The question is which of 14 crystals that contain tantalum has a density of 8.31 g/cm³, to within 0.30 g/cm³. To answer it, we calculate the density candidate by candidate, using PBEsol in VASP 6.6.1. The mean atomic mass is already known for every candidate. Here it is:

| candidate | mean atomic mass (u) |
|---|---|
| Ta4GeC3 (P-43m) | 104.1 |
| TaWMoAs3 (P3m1) | 114.3 |
| Ta3WMo3 (R3m) | 144.9 |
| TaNbSi2 (Pmm2) | 82.5 |
| TaNb2C3 (Immm) | 67.1 |
| Ta2Mo2Si5Ge3 (Amm2) | 76.0 |
| TaNbMoSi6 (P2) | 59.8 |
| Ta2Se8I (I422) | 101.9 |
| Ta2Co9Mo (R3m) | 82.4 |
| TaTl3O4 (I-43m) | 107.3 |
| Ta3Si4Ge2C5 (Cm) | 61.5 |
| TaNbO4 (Pmmm) | 56.3 |
| Ta8NbWC10 (P2/m) | 92.2 |
| ZrTi2Ta2VC6 (P3m1) | 56.0 |

For crystals that contain tantalum, a higher mean atomic mass mostly goes with a higher density, as earlier results show. That helps us decide which candidate to try.

The first candidate is Ta3WMo3, which gives 14.81 g/cm³.

Since the result is too high, the next candidate should have a lower mean atomic mass. We take Ta2Mo2Si5Ge3 (76.0 u) and get 8.74 g/cm³.

If we draw a straight line through the last two results, the target falls at a mean atomic mass of about 71.1 u. The closest remaining candidate is TaNb2C3 (67.1 u), which gives 10.14 g/cm³.

TaNb2C3 moved us away from the target, which the rule of thumb did not predict. This shows that the mean atomic mass is only part of the story. We continue the search. We are above the target, which points to a lower mean atomic mass. The next candidate is TaNbO4, with a mean atomic mass of 56.3 u, and it gives 8.01 g/cm³.

We have found our crystal, so the search is finished.